Of 10 crystals that contain aluminium, which reaches an effective electron mass of 0.14 mₑ, within 0.01 mₑ? Calculations with PBE in ABINIT answer this, one candidate at a time. Values of the minimum direct gap, taken from earlier calculations, are listed for all candidates.

```
candidate	minimum direct gap (eV)
Al3SbAs2 (P3m1)	0.6
Al3InN4 (P3m1)	1.4
ScAlGa2N4 (P3m1)	2.4
Al2Ga2AsP3 (Cm)	1.2
AlGa4P5 (I-4m2)	1.6
YAl2In3N6 (Cm)	1.0
Al5AgSe8 (F-43m)	0.4
Sr2AlSbO6 (Fm-3m)	1.9
Al2O3 (C2/m)	4.8
LuAl2GaO6 (R3)	3.8
```

For crystals that contain aluminium, earlier results link a larger minimum direct gap to a larger effective electron mass in most cases. The choice follows this rule.

Starting with Sr2AlSbO6 gives an effective electron mass of 0.28 mₑ. Too high. Next is a crystal with a smaller minimum direct gap: Al5AgSe8, at 0.4 eV. It gives 0.09 mₑ. Drawing a straight line through the two most recent results points to a minimum direct gap of roughly 0.8 eV. Among the candidates left, YAl2In3N6 lies closest, at 1.0 eV, and its calculation returned 0.15 mₑ. This meets the target within the tolerance, so the search ends here with this crystal.